At which share of Sn replaced by Si does the lattice parameter a of Ca3SnO (Pm-3m) come to 4.7820 Å, within 0.0060 Å? We answer this with PBEsol runs in VASP. We can run the calculations only at 0, 25, 50, 75 and 100 %.

The run at 50 % gives 4.7213 Å. That is too low, and one run does not show which way to go. A second run at 25 % gives 4.7503 Å. We continue in the same direction, to 0 %, since the last step falls short. Result: 4.7788 Å. The result falls within the tolerance, and the search ends.